# Finding the pressure that gives Fe2O3 (corundum) a chosen density

This section finds the pressure at which Fe2O3 (corundum) has a density of 7.49 g/cm³, within 0.06 g/cm³. The runs use PBE in the unnamed plane-wave code. Runs are available only at 0, 3, 15, 30, 75 and 100 GPa.

The first run, at 0 GPa, gives 6.06 g/cm³. So far the value is too low. It is known that pressure raises the density. The search therefore moves to 3 GPa, which gives 6.13 g/cm³.

A linear estimate from the last two runs puts the target near 61.3 GPa. The closest available setting is 75 GPa, which gives 7.32 g/cm³. This is closer, but still short of the target. The next run goes on to 100 GPa. It gives 7.63 g/cm³. The settings 75 GPa and 100 GPa are neighbours. The target of 7.49 g/cm³ lies between their results. Neither result is within the tolerance. The closest is 100 GPa, with 7.63 g/cm³. A straight line between the two results reaches the target at about 88.7 GPa.